**Searching crystals of two elements for a target density**

Question: which of 13 crystals of two elements has a density of 6.6 g/cm³, within 0.5 g/cm³? The density is calculated one candidate at a time with PBE in the unnamed plane-wave code. Candidates with their known mean atomic mass:

| candidate | mean atomic mass (u) |
|---|---|
| Co2Si (P6/mmm) | 48.65 |
| Ti3C (P-3m1) | 38.90 |
| KCl2 (P4/mmm) | 36.67 |
| Rh2O (Pn-3m) | 73.94 |
| HfN (WC type) | 96.25 |
| Ge4P (F-43m) | 64.30 |
| NaH (NiAs type) | 12.00 |
| ZnSe7 (P3m1) | 77.27 |
| YRe3 (Cu3Au type) | 161.88 |
| GaSb (CsCl type) | 95.74 |
| TaAs (P1) | 127.94 |
| ZrSi2 (I-4m2) | 49.13 |
| Al5P2 (P6mm) | 28.12 |

For crystals of two elements, earlier results link mean atomic mass and density: where the mean atomic mass is higher, the density is mostly higher as well. This sets the order of the search.

Starting with Ge4P: 4.7 g/cm³. To bring the value up, ZnSe7 is chosen for its higher mean atomic mass (77.27 u). Result: 5.2 g/cm³. From the last two results on a straight line, the target lies at about 113.59 u in mean atomic mass. The run on TaAs (127.94 u) gives 11.4 g/cm³. A linear estimate puts the target at a mean atomic mass of about 88.71 u. GaSb comes nearest with 95.74 u and yields 6.7 g/cm³. That is within the tolerance around the target of 6.6 g/cm³, so this crystal is the answer. The search took four runs.